# Exercise: the minimum direct gap of GaP (wurtzite) as a function of the strain along [11-20] under uniaxial stress

Suppose we need GaP (wurtzite) with a minimum direct gap of 1.293 eV, within 0.006 eV. Which strain along [11-20] under uniaxial stress achieves this? Calculations with PBE in FLEUR will tell. The crystal structures used here had previously been relaxed with PBEsol. Calculations are available only at the following settings: -1, -0.5, 0, +0.5 and +1 %.

Starting at 0 %, the calculation yields 1.395 eV. The value is too high, but one result does not show the direction. A second run at +0.5 % gives 1.344 eV.

A straight line through the last two runs reaches the target at about +1.00 %. The nearest available setting is +1 %, which gives 1.292 eV. Here the result meets the target within the tolerance, and the search is complete after three runs.